## Lattice parameter c of HfTi3Si6Ge2 (P2) as a function of pressure

We want the pressure at which HfTi3Si6Ge2 (P2) has a lattice parameter c of 4.965 Å, to within 0.005 Å. The runs below use PBE in CP2K. For this question, the choice is limited to 0, 3, 6 and 12 GPa, since those are the only settings at which runs are possible.

At 0 GPa, the result is 5.025 Å. At this point the result is too high. It is known that pressure usually shortens the lattice parameters. Following that, the next run uses 3 GPa, and the value there is 4.994 Å.

A straight line through the last two runs reaches the target at about 5.8 GPa. The nearest available setting is 6 GPa, which gives 4.966 Å. This falls inside the tolerance, so no further runs are needed. In total the search took three runs.